Question: which of 15 crystals of three elements has a mean nearest-neighbour distance of 2.25 Å, within 0.03 Å? We calculate the mean nearest-neighbour distance one candidate at a time, using PBE in VASP.

The mean atomic mass is already known for every candidate. It is listed below.

| candidate | mean atomic mass (u) |
|---|---|
| Mn2BiSb (P-6m2) | 110.2 |
| Nb8As5P3 (P1) | 75.7 |
| Al3BN4 (Cm) | 18.5 |
| Hf3TiW8 (R3m) | 171.2 |
| RhAgO2 (R-3m) | 60.7 |
| Ga5As2P3 (R3m) | 59.1 |
| Ga2SeO2 (I4/mmm) | 50.1 |
| MgInNi2 (I4/mmm) | 64.1 |
| Al3SbAs2 (Imm2) | 58.8 |
| Li2AgP (P6_3/mmc) | 38.2 |
| YH2Cl (P6/mmm) | 31.6 |
| CaMg2Sb2 (P-3m1) | 66.4 |
| ScFePd (Imma) | 69.1 |
| ZrTi5O6 (P-6) | 35.5 |
| WMo7N8 (P-6m2) | 60.5 |

Earlier results for crystals of three elements show a trend. Those with a higher mean atomic mass mostly have a larger mean nearest-neighbour distance. We use this to guide the choice.

The first candidate is Al3BN4. Its mean nearest-neighbour distance comes out as 1.74 Å. Since the value is too low, we look for a higher mean atomic mass. Nb8As5P3 has 75.7 u. It gives 2.58 Å. A straight line through the last two points hits the target near a mean atomic mass of 53.2 u. The best remaining match is Ga2SeO2, at 50.1 u. Its result is 2.23 Å. This crystal matches the target within the tolerance. The search is done.